# Finding a crystal with a target band gap among crystals that contain caesium

The question is which of 10 crystals that contain caesium has a band gap of 6.35 eV, within 0.20 eV. The band gap was calculated for one candidate at a time, with GLLB-SC in GPAW. These values refer to structures relaxed beforehand with PBE.

Each candidate's mean atomic mass, which was available beforehand, is given below.

| candidate | structure | mean atomic mass (u) |
|---|---|---|
| CsPbI3 | cubic perovskite | 144.16 |
| CsCdF3 | cubic perovskite | 60.46 |
| CsPbBr3 | cubic perovskite | 115.96 |
| CsTlBrF2 | Imm2 | 91.04 |
| Cs2Sn2Br3Cl3 | P4mm | 84.93 |
| Cs2InCuBr6 | I4/mmm | 92.36 |
| CsPbCl3 | cubic perovskite | 89.29 |
| CsPbF3 | cubic perovskite | 79.42 |
| Cs2SnCl6 | Fm-3m | 66.36 |
| CsPbCl3 | I4/mcm | 89.29 |

Earlier results for crystals that contain caesium show that those with a higher mean atomic mass mostly have a smaller band gap, and this is used to guide the choice of candidates.

The first candidate is Cs2SnCl6, with a calculated band gap of 5.04 eV. Since the result is below the target, I chose a crystal with a lower mean atomic mass, namely CsCdF3 (60.46 u), which gave 6.30 eV. This is the crystal in question, and the search ends after two runs.